### Search for the share of Ti replaced by Hf that gives Ti3VO8 (C2/m) the wanted Debye temperature

Using UPET 0.3.1 with PET-OMat-S, a series of runs for Ti3VO8 (C2/m) was made to locate the share of Ti replaced by Hf that gives a Debye temperature of 505.05 K to within 10.00 K. Runs are restricted to 0, 33.3, 66.7 and 100 %.

A value of 746.06 K is obtained in the first run, at 0 %.

Here the opening run sat at a limit of the range and came out too high. The search therefore turns to the remaining side, where 66.7 % gives 559.16 K.

A linear estimate from the last two points puts the target near 86 %, so the next run is at 100 %, the closest available setting. It yields 510.53 K.

With this value inside the tolerance, the search is complete.